Which of these 13 crystals that contain oxygen has a minimum direct gap of 7.5 eV, within 0.2 eV? The minimum direct gap is calculated for one candidate at a time with HSE06@PBE in GPAW. Before the calculations, each structure was relaxed with r2SCAN.

The table below gives the mean atomic mass of each candidate, which is known beforehand.

```
candidate  structure  mean atomic mass (u)
AgBiO2          R-3m                  87.2
LiBO2         P2_1/c                  12.4
AlPO4         P6_422                  20.3
Al2CO          P-6m2                  20.5
SnSiO4         F-43m                  35.1
SiSn3O8         P2/m                  42.7
NbAlO4           P-1                  30.6
HfSn3O8           P2                  55.2
MgZrO3            Cm                  32.7
Mg2SiGeO6         R3                  24.5
NbBiO4           P-1                  61.0
K2TaNbO6        Amm2                  44.8
CaHgSO        P6_3mc                  72.2
```

Among crystals that contain oxygen, a higher mean atomic mass has mostly gone with a smaller minimum direct gap in earlier results. That guides the choice here.

The first candidate is Mg2SiGeO6. Its minimum direct gap comes out at 6.8 eV. That is below the target. A crystal with a lower mean atomic mass should help, so LiBO2 (12.4 u) is next, giving 7.6 eV. This is the crystal we were looking for, so the search stops here.